The search covers 10 crystals that contain germanium, looking for a formation energy of −0.26 eV/atom give or take 0.02 eV/atom. Each candidate is calculated in turn, with PBEsol+D3(BJ) in VASP 6.6.1. Each candidate has a known volume per atom from earlier calculations. They are as follows.

```
candidate	volume per atom (Å³)
SiGe2Sn3 (P3m1)	27.468
Ge7Sn (Pmm2)	23.875
SiGe2Pb3 (P3m1)	30.391
SiGe7 (Pmm2)	22.094
ZnIn2GeO6 (P-6m2)	11.831
SiGe2C3 (P3m1)	11.341
Mg2Ge (antifluorite)	20.724
MgGeAsP (I2_12_12_1)	22.658
MgGeP2 (I-42d)	21.462
SiGe8Sn (Cm)	23.205
```

Among crystals that contain germanium, a larger volume per atom has mostly gone with a higher formation energy in earlier results. The search uses this as a guide, within crystals that contain germanium.

The search starts with SiGe8Sn, whose formation energy comes out at 0.03 eV/atom. Above the target, so the search moves to a smaller volume per atom. Mg2Ge, with 20.724 Å³, gives −0.30 eV/atom. Joining the last two points with a straight line gives a volume per atom near 21.025 Å³. MgGeP2, with 21.462 Å³, is nearest among the rest and gives −0.25 eV/atom. The crystal matches the target of −0.26 eV/atom, so no further crystals need checking.